The effective electron mass of crystals that contain potassium: locating a target value

Which of the 9 crystals that contain potassium has an effective electron mass of 0.30 mₑ? A result within 0.02 mₑ is accepted, and the effective electron mass is obtained for each candidate separately from rSCAN calculations in Quantum ESPRESSO 7.5. The calculations were performed on structures previously relaxed with PBEsol. Earlier calculations provide the band gap for every candidate, as given in the following table.

| candidate | structure | band gap (eV) |
|---|---|---|
| KI | CsCl type | 4.05 |
| RbKNiF6 | F-43m | 2.12 |
| KLiTa2O6 | R32 | 2.67 |
| Cs2KLiCl4 | P4mm | 4.39 |
| KZnF3 | cubic perovskite | 4.83 |
| K2PdCl4 | P4/mmm | 1.73 |
| K2PdBr4 | P4/mmm | 1.38 |
| K2PdBrCl3 | Amm2 | 1.59 |
| K2PdBr3Cl | Amm2 | 1.43 |

The selection is guided by earlier results for crystals that contain potassium, in which a larger band gap mostly accompanies a smaller effective electron mass. A first calculation is made for KLiTa2O6, giving 0.49 mₑ. The value lies above the target. A candidate with a larger band gap is therefore needed, and KI, with 4.05 eV, is calculated, giving 0.30 mₑ. The search is concluded here, as this crystal gives the required value.